The question here is which of 14 crystals that contain antimony has a minimum direct gap of 0.55 eV, within 0.09 eV. The minimum direct gap is calculated one candidate at a time with rSCAN in VASP. Before these calculations, all structures were relaxed with PBEsol.

The mean atomic mass of each candidate is already known and is listed in the following table.

```
candidate       structure  mean atomic mass (u)
Al2Ga5InSb8            Cm                  93.2
SbO2                 C2/c                  51.3
AlSb                 Pa-3                  74.4
AlGa7Sb8            P-4m2                  93.1
ScNiSb       half-Heusler                  75.1
Al4GaSbAs4            R3m                  59.9
Al2In2Sb3P           Pmm2                  85.0
AlGa2SbP2              Cm                  58.4
TaSbO5               I4mm                  54.7
Ba2ZnSb2             Ibam                 116.7
Al3SbAs2             Imm2                  58.8
Al3Ga3InSb7            Cm                  89.8
Rb3Sb            P6_3/mmc                  94.5
YNiSb        half-Heusler                  89.8
```

Among crystals that contain antimony, a higher mean atomic mass has mostly gone together with a smaller minimum direct gap in earlier results. The search uses this as a guide.

The search begins with Al4GaSbAs4. Its calculated minimum direct gap is 1.14 eV.

That is above the target, so we choose ScNiSb, whose mean atomic mass of 75.1 u is higher. It gives 1.34 eV.

This does not follow the rule of thumb: ScNiSb takes the result away from the target. Other factors besides the mean atomic mass play a part, and the search goes on. Since the value is too high, the next candidate is Rb3Sb, with a higher mean atomic mass of 94.5 u. Its result is 0.54 eV.

Since this is within the tolerance of the target, no further crystals need to be examined.